The goal is an effective electron mass of 2.39 mₑ, within 0.02 mₑ. The candidates are 10 crystals of space group Cm. We compute them one by one using PBE in Quantum ESPRESSO.

We start from what earlier calculations give us. That is the band gap of every candidate, listed below.

| candidate | band gap (eV) |
|---|---|
| Cs3KSe6 | 0.693 |
| YSc2In3N6 | 1.414 |
| CdSnO3 | 0.360 |
| MgZn6O7 | 0.949 |
| ScGaInN3 | 1.525 |
| Sc2GaIn3N6 | 0.680 |
| ZnCdHgS3 | 0.601 |
| HfIn2GeO7 | 2.425 |
| Ga7InAs3P5 | 0.763 |
| Sc2SiGeO7 | 4.365 |

For crystals of space group Cm, a larger band gap mostly goes with a larger effective electron mass. That is what earlier results show. So it guides which candidate we pick.

1. First up is CdSnO3, which gives 0.12 mₑ.
2. That is too low. So we want a crystal whose band gap is larger. We take Sc2SiGeO7, with a band gap of 4.365 eV. It gives 2.38 mₑ.

This is close enough to 2.39 mₑ. So this crystal is the one we wanted.